**Tuning the strain normal to the plane of SiC (P6_3mc) by biaxial strain in the (0001) plane**

Goal: find the biaxial strain in the (0001) plane at which the strain normal to the plane of SiC (P6_3mc) equals 0.121 % to within 0.020 %. Method: Tersoff calculations in LAMMPS. For this question, the set of allowed settings is fixed: -1, -0.5, +0.5 and +1 %.

The first run, at -1 %, gives 0.247 %. At this point the result is too high. It is known that a crystal that is stretched in a plane usually gets thinner across it. Applying this, the next setting is +0.5 %, and the run gives -0.116 %. A straight line through the last two runs reaches the target at about -0.48 %. The nearest available setting is -0.5 %, and it gives 0.121 %. This lies within the tolerance around the target, and the search is complete after three runs.